## A search among crystals of space group R3 that contain oxygen for a prescribed elastic constant C44

Among 16 crystals of space group R3 that contain oxygen, a crystal is sought whose elastic constant C44 equals 19 GPa to within 2 GPa. Candidates are calculated one after the other with SevenNet-0 in SevenNet. The table below gives, for each candidate, the formation energy from earlier calculations.

| candidate | formation energy (eV/atom) |
|---|---|
| LuAl2GaO6 | -2.866 |
| ZnCdSn2O6 | -1.503 |
| Y3AlO6 | -3.349 |
| Ti2AlBiO6 | -2.422 |
| Mg2ZrSiO6 | -2.845 |
| ScAl2SbO6 | -2.631 |
| LiSn2BiO6 | -1.591 |
| ScAlIn2O6 | -2.398 |
| AlInO3 | -2.189 |
| ScAl3O6 | -3.141 |
| Mg2GeSnO6 | -2.130 |
| Lu2ScAlO6 | -3.468 |
| Li7HfO6 | -2.153 |
| GaAuSn2O6 | -1.230 |
| Mg2TiSiO6 | -2.826 |
| LaScIn2O6 | -2.535 |

The choice is guided by earlier results for crystals of space group R3 that contain oxygen, in which those with a higher formation energy mostly have a lower elastic constant C44. The search begins with ScAlIn2O6, which gives 67 GPa. With the value too high, GaAuSn2O6 is chosen next for its higher formation energy of -1.230 eV/atom. Its result is 11 GPa. A straight line through the last two results puts the target at a formation energy of about -1.397 eV/atom. ZnCdSn2O6 comes nearest among those left, at -1.503 eV/atom. It gives 20 GPa. The result matches the target of 19 GPa, so this is the crystal that was looked for.